For a set of 10 zinc-doped crystals that contain tellurium, the task is to find one with a substitution energy of 0.23 eV, within 0.04 eV. Candidates are calculated one by one with PET-OMat-S in UPET. The change in volume per atom of each candidate is known from earlier calculations and is listed in the table below.

```
candidate    crystal structure                                                              defect  change in volume (%)
Ni5Te8                   P-3m1                                          Zn-doped, cell of 26 atoms                 0.652
CdHg4TeSe4                Imm2                                          Zn-doped, cell of 30 atoms                −1.744
AlAgTe2                  I-42d                                          Zn-doped, cell of 32 atoms                −0.274
MgCd5Te6                  P3m1                                          Zn-doped, cell of 36 atoms                −1.155
In2SnTe                  I-42d                                          Zn-doped, cell of 32 atoms                −1.704
Cu2HgSiTe4               I-42m                                          Zn-doped, cell of 40 atoms                −1.047
Ga2Ag2TeSe3               Fmm2                                          Zn-doped, cell of 32 atoms                −0.536
PbTe                 rock salt                                          Zn-doped, cell of 32 atoms                 0.381
MnCoTe            half-Heusler                                          Zn-doped, cell of 24 atoms                 4.065
MnTe                 NiAs type  Zn-doped, −3% biaxial strain in the (0001) plane, cell of 36 atoms                 0.582
```

For zinc-doped crystals that contain tellurium, earlier results show that a larger change in volume per atom mostly goes with a higher substitution energy, and the choice of candidates followed this trend. The first candidate is Zn-doped MnCoTe, and its substitution energy comes out as 1.69 eV. Too high, so a crystal with a smaller change in volume per atom is tried: Zn-doped PbTe, at 0.381 %, which gives 0.42 eV. A linear estimate from the last two results points to a change in volume per atom of about −0.170 %. The closest remaining candidate is Zn-doped AlAgTe2, with −0.274 %, which gives 0.21 eV. This crystal is therefore the one the search was looking for.